### The strain along [11-20] under uniaxial stress required for a target uniaxial stress of CeIr3 (R-3m)

For CeIr3 (R-3m), the strain along [11-20] under uniaxial stress is sought at which the uniaxial stress comes to 1.361 GPa within 0.300 GPa. The runs use BEEF-vdW in VASP 6.6.1. Calculations are available only at the following settings: -1.6, -0.8, +0.8 and +1.6 %.

The first run, at +1.6 %, gives 2.309 GPa.

The value so far is too high. Since more stretching needs more tensile stress, the next run uses +0.8 %, which gives 1.203 GPa.

With this value inside the tolerance, the search is complete after two runs.